## Screening crystals of space group F-43m for a required Fermi velocity

This search covers 11 crystals of space group F-43m. The goal is a Fermi velocity of 6.34 ×10⁵ m/s within 0.30 ×10⁵ m/s, and candidates are calculated one after another using WC in SIESTA 5.4.2.

The table below lists the volume per atom of each candidate, taken from earlier calculations.

\begin{tabular}{lr}
\hline
candidate & volume per atom (Å³) \\
\hline
CuAgPdBi & 17.768 \\
InCu2Ag & 15.331 \\
NiAg2Sn & 16.525 \\
AlCu2Mo & 13.261 \\
CoCuAgSn & 14.856 \\
Li2InAg & 17.214 \\
Li2AgPb & 18.467 \\
Mg2InPd & 18.319 \\
NiCuAgSn & 14.916 \\
CuAgPtSn & 16.154 \\
Ni2CuSn & 12.880 \\
\hline
\end{tabular}

For crystals of space group F-43m, previous results indicate that the Fermi velocity mostly rises with the volume per atom: a larger volume per atom tends to mean a higher Fermi velocity. The choice of candidate follows this trend. Run 1: InCu2Ag, giving 13.00 ×10⁵ m/s. Since the value is too high, the next choice is Ni2CuSn, whose volume per atom of 12.880 Å³ is smaller. It yields 6.18 ×10⁵ m/s. That result is within the tolerance, so this crystal is the one sought.